Search over share of Sb replaced by As for a specified mean nearest-neighbour distance of Al2GaInSb4 (Pm)

The aim is to find the share of Sb replaced by As that brings the mean nearest-neighbour distance of Al2GaInSb4 (Pm) to 2.588 Å, within a tolerance of 0.008 Å. The calculations are carried out with PET-OMat-S in UPET. No settings other than 0, 25, 50 and 75 % could be computed in this series.

The first run, at 75 %, gave 2.556 Å.

Because the first run was made at the extreme setting and its result was too low, the search can proceed in one direction only. The run at 50 % followed and gave 2.584 Å.

The result agrees with the target of 2.588 Å within the tolerance, so no further runs are needed. The search took two runs.